The task is to find the biaxial strain in the (0001) plane at which KZnP (P6_3/mmc) has a density of 3.100 g/cm³, to within 0.008 g/cm³. Calculations with PET-OMat-S+D3(BJ), run in UPET, are used for this. Only the settings -1, 0, +1 and +2 % can be computed.

A first calculation at +2 % gives 3.059 g/cm³.

Result so far: too low. Physical basis for the next step: stretching a crystal usually lowers its density. Next setting: 0 %, giving 3.156 g/cm³.

A linear estimate gives about +1.2 %. The next run uses the nearest available setting, +1 %, and yields 3.106 g/cm³.

This is within the tolerance, so the search ends.